**Screening of crystals with the cubic perovskite structure that contain oxygen for a target lattice parameter a**

Sought: which of 8 crystals with the cubic perovskite structure that contain oxygen has a lattice parameter a of 4.10 Å, within 0.02 Å. The lattice parameter a is calculated with MS2 in GPAW 26.7.0, one candidate at a time.

Known in advance for all candidates is the mean atomic mass, given in the following table.

| candidate | mean atomic mass (u) |
|---|---|
| BaZrO3 | 55 |
| CaHfO3 | 53 |
| HfSnO3 | 69 |
| SrSiO3 | 33 |
| SrPbO3 | 69 |
| SrSnO3 | 51 |
| BaTiO3 | 47 |
| SrGeO3 | 42 |

Previous results for crystals with the cubic perovskite structure that contain oxygen indicate that a higher mean atomic mass mostly comes with a larger lattice parameter a. Candidates were chosen with this in mind.

First candidate: SrSiO3. Result: 3.67 Å. Since the last value falls short of the target, a candidate with a higher mean atomic mass is chosen. BaZrO3 (55 u) gives 4.20 Å. The last two results, joined by a straight line, point to a mean atomic mass of about 51 u. Nearest among those left is SrSnO3 (51 u), which gives 4.06 Å. A straight line through the last two results puts the target at a mean atomic mass of about 52 u. Of those left, CaHfO3 comes nearest (53 u) and gives 4.09 Å. This crystal is the one sought, and the search ends.